## Finding the biaxial strain in the (001) plane at which CaF2 (fluorite) reaches a target volume per atom

To find the biaxial strain in the (001) plane that gives CaF2 (fluorite) a volume per atom of 14.303 Å³ (within 0.030 Å³), I ran a series of PBE calculations in CP2K. Only the following settings can be run: -1, 0, +1 and +2 %.

Starting at 0 %, the calculation gives 14.099 Å³.

So far the result is too low, and because stretching a crystal usually gives it more volume, the search moves to +1 %. That run gives 14.313 Å³.

That is within tolerance of the target, so the search stops here.

Interpolated between the calculated points, the setting for exactly 14.303 Å³ is roughly +0.95 %.